The task is to find the biaxial strain in the (001) plane at which the density of HfTiO4 (C2) reaches 6.23 g/cm³, within 0.01 g/cm³. Each run is an optB88-vdW calculation in SIESTA 5.4.2. Runs are available only at the following settings: -2, -1, 0, +1 and +2 %.

At 0 %, the first run yields 6.19 g/cm³. The result is too low, and because stretching a crystal usually lowers its density, the search moves to −2 %. This run gives 6.27 g/cm³.

The linear estimate from the last two runs is about −1.0 %. The run at −1 %, the closest available setting, gives 6.23 g/cm³. This is within the tolerance of the target, and the search ends after three runs.